## The Fermi velocity of ZrS (P4/nmm) as a function of biaxial strain in the (100) plane: locating a target value

For ZrS (P4/nmm), we look for the biaxial strain in the (100) plane that gives a Fermi velocity of 4.849 ×10⁵ m/s, accepting a deviation of 0.020 ×10⁵ m/s. The runs are done with FLEUR MaX-R8.1 at the LDA (VWN) level. All structures come from a preceding relaxation carried out with r2SCAN. Each run must use one of the settings -1, 0, +1 and +2 %. Other settings are not available.

At 0 %, the first calculation gives 4.989 ×10⁵ m/s. Too high. To learn the direction, we make a second run at +1 %, which yields 4.837 ×10⁵ m/s. The result is within the tolerance, which completes the search. In total we made two runs. For reference, interpolation between the runs gives about +0.92 % for exactly 4.849 ×10⁵ m/s.